## Isotropic strain as a handle on the pressure of ZnF2 (rutile)

For ZnF2 (rutile), we want the isotropic strain that gives a pressure of 13.1 GPa within 0.5 GPa. Calculations with PBEsol in the unnamed plane-wave code settle this. Keep in mind that runs can be done only at -3, -2.4, -1.8, -1.2 and -0.6 %.

The first run, at -1.8 %, gives 7.0 GPa.

Because compressing the lattice raises the pressure, a value that is too low calls for -2.4 % next. This run gives 9.8 GPa.

A straight line through the last two runs reaches the target at about -3.11 %. The nearest available setting is -3 %, which gives 12.9 GPa.

This meets the target of 13.1 GPa within the tolerance, so no further runs are needed. In total the search took three runs.